Finding the thickness of a film with (10-10) faces that gives AlN (wurtzite) a chosen electron affinity

For AlN (wurtzite), the aim is an electron affinity of 2.67 eV, within 0.01 eV. The thickness of a film with (10-10) faces is varied, and each setting is calculated with HSE06@PBE in GPAW. The crystal structures were relaxed beforehand with PBEsol. Runs can be carried out at 5.4, 8.1, 10.8 and 13.5 Å, and at no other setting.

The first setting tried is 13.5 Å. It gives 2.62 eV. The first run used an extreme setting, and its value was too low. Only settings on one side therefore remain. The next run uses 8.1 Å. It gives 2.77 eV.

The target lies between the results at 8.1 Å and 13.5 Å. The next run is therefore at 10.8 Å, between the two. It gives 2.68 eV. This lies within the tolerance of the target, and the search ends.